Searching films with (001) faces for a target density of states near the Fermi level

The search covers 12 films with (001) faces and looks for a density of states near the Fermi level of 0.860 states/eV per atom ± 0.060 states/eV per atom. Each candidate gets its own r2SCAN calculation in GPAW. The table lists the mean nearest-neighbour distance of every candidate, taken from earlier calculations.

```
candidate,crystal structure,film,mean nearest-neighbour distance (Å)
Ti(001),fcc,10.3 Å,2.80
MoB(001),Cmcm,9.2 Å,2.04
HfTa2Si6(001),C222,6.6 Å,2.57
AlMoB(001),Cmcm,7.7 Å,2.15
HfTa2Ge6(001),C222,6.8 Å,2.66
RuAs(001),Pnma,9.5 Å,2.44
Sr2CuO4(001),I4/mmm,12.2 Å,2.10
RhTe2(001),Pa-3,6.4 Å,2.63
ZrN(001),rock salt,6.8 Å,2.23
GeC(001),rock salt,19.5 Å,2.14
Cu(001),fcc,9.1 Å,2.51
Pd(001),fcc,5.9 Å,2.75
```

Among films with (001) faces, earlier results show that a larger mean nearest-neighbour distance mostly goes with a higher density of states near the Fermi level. This guides the choice.

The candidate Cu(001) goes first and gives 0.266 states/eV per atom. The result falls short of the target. We move to a larger mean nearest-neighbour distance and pick Pd(001) (2.75 Å), which gives 2.127 states/eV per atom. A straight line through the last two results puts the target at a mean nearest-neighbour distance of about 2.59 Å. Of the remaining candidates, HfTa2Si6(001) comes closest (2.57 Å) and gives 0.748 states/eV per atom. The linear estimate from the last two results is a mean nearest-neighbour distance of about 2.58 Å. The nearest remaining candidate is RhTe2(001), at 2.63 Å, which gives 0.894 states/eV per atom. This is the crystal sought. The search takes four runs in all.